For 15 crystals of four elements, the question is which one reaches a minimum direct gap of 3.3 eV within 0.2 eV. One candidate after another is calculated with HSE06, using VASP 6.6.1. The calculations start from structures previously relaxed with PBEsol.

Each candidate's mean atomic mass, known beforehand, is given in the following table.

| candidate | structure | mean atomic mass (u) |
|---|---|---|
| CsCuICl | P4/mmm | 89.7 |
| SiGeSn2O8 | Cmm2 | 38.8 |
| K2CuBiI6 | Fm-3m | 111.2 |
| HfTi2Pb3O9 | P4mm | 69.3 |
| SrCaTi2O6 | I-42m | 31.9 |
| SnPb4TeS4 | R3m | 120.3 |
| YSc2In3N6 | Cm | 50.6 |
| CsTlSnF6 | P3m1 | 63.3 |
| Sc2GaInO6 | P-6m2 | 37.0 |
| ZrHf2TiS8 | I-42m | 62.7 |
| Cs2LiGaCl6 | R-3m | 55.5 |
| Li2AuAsS4 | P-42m | 51.8 |
| Si3Ge5SnPb | P1 | 77.3 |
| GaInSbP | P3m1 | 84.3 |
| CaZnSbF | P4/nmm | 61.6 |

For crystals of four elements, earlier results indicate that the minimum direct gap is mostly smaller where the mean atomic mass is higher. This trend guides the choice.

Calculation begins with Li2AuAsS4, which gives 1.5 eV. The value is below the target. Moving to a lower mean atomic mass, the search turns to SrCaTi2O6 (31.9 u), which gives 3.7 eV. According to a linear estimate from the last two results, the target corresponds to a mean atomic mass of about 35.5 u. The nearest remaining candidate is Sc2GaInO6, at 37.0 u, which yields 4.2 eV. Against expectation from the mean atomic mass, the value for Sc2GaInO6 lies further from the target. Other factors evidently play a part, and the search continues. Since the result exceeds the target, the next candidate is YSc2In3N6, with a higher mean atomic mass of 50.6 u. Its result is 2.2 eV. A linear estimate puts the target at a mean atomic mass of about 43.1 u. Of the remaining crystals, SiGeSn2O8 is nearest, at 38.8 u, and it yields 3.3 eV. This crystal is therefore the one sought, and the search ends.